The biaxial strain in its plane required for a chosen minimum direct gap in GeSb2Te4 (single layer)

Find the biaxial strain in its plane for which the minimum direct gap of GeSb2Te4 (single layer) is 0.492 eV, to within 0.004 eV. The minimum direct gap comes from PBE calculations in FLEUR. Structure relaxation was done separately, with PBEsol. The available settings are -0.75, 0, +0.75 and +1.5 %. There are no runs at any other setting.

Starting point: 0 %, which gives 0.544 eV. That is too high, and one run does not tell us which way to go. So a second run at −0.75 %: it gives 0.574 eV. On a straight line through the last two results, the target sits at about +1.30 %. At +1.5 %, the nearest setting, we get 0.493 eV. That is close enough to 0.492 eV, within the tolerance, so the search ends after three runs.

The table below repeats each run from the text above, in chronological order.

\begin{tabular}{lr}
\hline
strain (\%) & minimum direct gap (eV) \\
\hline
0 & 0.544 \\
-0.75 & 0.574 \\
1.5 & 0.493 \\
\hline
\end{tabular}